Calculations with PBE in VASP seek the biaxial strain in the (001) plane at which the volume per atom of Mg2GeSnN4 (Pc) equals 13.52 Å³, within 0.03 Å³. The possible settings are -1, 0, +1 and +2 %. Values between them were not calculated.

A first calculation at 0 % yields 13.17 Å³. The result so far was too low. Since stretching a crystal usually gives it more volume, the next run used +2 %. It gave 13.51 Å³. The value is within the tolerance of the target, so the search stopped.